Choice of a crystal with a prescribed formation energy from crystals that contain tungsten

Among 13 crystals that contain tungsten, one with a formation energy of 0.136 eV/atom, within 0.030 eV/atom, was sought by calculating candidates in sequence with VASP 6.6.1 and rVV10. For all candidates the mean atomic mass is known beforehand, as shown here.

```
candidate     structure  mean atomic mass (u)
WMo3Se6S2          P3m1                    84
TaW3Se2S6          P3m1                    90
Re3WTe6Se2         P3m1                   139
WSn3Se8           P-3m1                    98
Cr3WO12              Pm                    33
W2Te3Se           P-6m2                   138
Nb2W2Te4Se3S       P3m1                   111
Ta2W2Se5S3         P3m1                   102
WTe2             Pmn2_1                   146
WSnTeS3          P2_1/m                    88
Ta2W2Te5S3         P3m1                   122
WMoSe6             Amm2                    94
Ti3WTe3Se5         P3m1                    92
```

For crystals that contain tungsten, earlier results indicate that the formation energy is mostly higher where the mean atomic mass is higher. I chose the candidates accordingly.

I began with Nb2W2Te4Se3S, which gave -0.397 eV/atom.

The value was too low. Re3WTe6Se2 has a higher mean atomic mass (139 u) and gave 0.137 eV/atom.

With this result inside the tolerance, this crystal is the one sought, found after two runs.